Objective: find the biaxial strain in the (100) plane at which the mean nearest-neighbour distance of Ti2Mo2CN (Imm2) reaches 2.040 Å, within 0.001 Å. Method: PET-OMat-S calculations in UPET. Calculations can be carried out for -1.6, -0.8, 0, +0.8 and +1.6 % only, and at no other setting.

The first run, at 0 %, gives 2.052 Å. Status: too high. Because stretching a crystal usually moves its atoms apart, the search moves to -0.8 %, which yields 2.046 Å.

A straight line through the last two runs reaches the target at about -1.60 %. The nearest available setting is -1.6 %, which gives 2.040 Å. The target of 2.040 Å is met within tolerance, and the search stops here.

Runs described above, in the order in which they were made:

| strain (%) | mean nearest-neighbour distance (Å) |
|---|---|
| 0 | 2.052 |
| -0.8 | 2.046 |
| -1.6 | 2.040 |